Ionisation energy of films with (111) faces and selection of a candidate

The aim is to identify which of 8 films with (111) faces has an ionisation energy of 6.450 eV, within 0.100 eV. The ionisation energy is calculated for one candidate at a time with HSE06@PBE in GPAW 26.7.0. Prior to these calculations, the structures had been relaxed using LDA.

The table below lists the band gap of the candidates, as determined in earlier calculations.

| candidate | crystal structure | film | band gap (eV) |
|---|---|---|---|
| Ag6SO2(111) | – | 8 Å, S at the surface | 2.1 |
| Ag2O(111) | – | 8 Å, O at the surface | 1.5 |
| Ag6SeO2(111) | – | 8 Å, Se at the surface | 2.0 |
| K2S(111) | antifluorite | 4.2 Å | 2.8 |
| K2Se(111) | antifluorite | 8.6 Å | 2.9 |
| CaF2(111) | fluorite | 9.2 Å | 8.9 |
| Cs2TeCl6(111) | Fm-3m | 17.4 Å | 3.2 |
| Cs2GeCl6(111) | Fm-3m | 5.7 Å | 3.8 |

For films with (111) faces, earlier results indicate that the ionisation energy is mostly higher where the band gap is larger. The candidates are chosen on this basis. Ag6SO2(111) was calculated first and yielded 6.327 eV. As the last result is too low, K2S(111), with a larger band gap (2.8 eV), was calculated next and gave 3.891 eV. The value obtained for K2S(111) runs counter to the rule of thumb, indicating that the band gap is not all that matters. The search is therefore continued. To bring the value up, the next pick had a larger band gap. It was Cs2GeCl6(111), whose band gap was 3.8 eV, and the result was 7.524 eV. A straight line through the last two results put the target at a band gap of about 3.5 eV. Of the remaining candidates, Cs2TeCl6(111) came nearest (3.2 eV) and gave 6.433 eV. This is within the tolerance of the target, so this crystal is the one sought, and the search was ended after four runs.